For MgAg (CsCl type), find the biaxial strain in the (110) plane that gives a product of resistivity and mean free path of 9.405 ×10⁻¹⁶ Ω m², to within 0.008 ×10⁻¹⁶ Ω m². You compute each setting with PBE in VASP. For this task, you pick your runs from 0, +0.8, +1.6 and +2.4 % and from nothing else.

A first calculation at 0 % gives 9.240 ×10⁻¹⁶ Ω m².
Since the first run sits at an end of the available range and falls short of the target, the search continues on the one side that is left. The next run uses +0.8 % and gives 9.329 ×10⁻¹⁶ Ω m².
Drawing a straight line through the last two results puts the target near +1.48 %. The run at +1.6 %, the nearest setting, gives 9.347 ×10⁻¹⁶ Ω m².
That step helps but falls short, so you go on to +2.4 %, which yields 9.402 ×10⁻¹⁶ Ω m².
The value is within the tolerance, and the search ends after four runs.

All runs from the steps above appear in the next table, in the order in which they were made.

```json
[
  {"strain (%)": 0, "resistivity × mean free path (×10⁻¹⁶ Ω m²)": 9.240},
  {"strain (%)": 0.8, "resistivity × mean free path (×10⁻¹⁶ Ω m²)": 9.329},
  {"strain (%)": 1.6, "resistivity × mean free path (×10⁻¹⁶ Ω m²)": 9.347},
  {"strain (%)": 2.4, "resistivity × mean free path (×10⁻¹⁶ Ω m²)": 9.402}
]
```